We searched for the share of Ge replaced by Si that brought the effective hole mass of GeS2 (P4_2/nmc) to 1.108 mₑ, within 0.010 mₑ, using HSE06+D3(BJ) calculations in VASP. Structural relaxation had been carried out earlier with r2SCAN+D3(BJ), and the relaxed structures were used as given. Calculations were possible only at 0, 50, 75 and 100 %, so the search was restricted to these settings.

The first run, at 50 %, gave 0.915 mₑ.

This came out too low, but one run alone did not show the direction, so a second run followed at 75 %, giving 0.896 mₑ.

Because the last step went the wrong way, we ran the calculation at 0 % on the other side and obtained 1.104 mₑ.

The value fell within the tolerance around the target of 1.108 mₑ, which ended the search.

Below, the runs are listed in the order they were made.

| share replaced (%) | hole mass (mₑ) |
|---|---|
| 50 | 0.915 |
| 75 | 0.896 |
| 0 | 1.104 |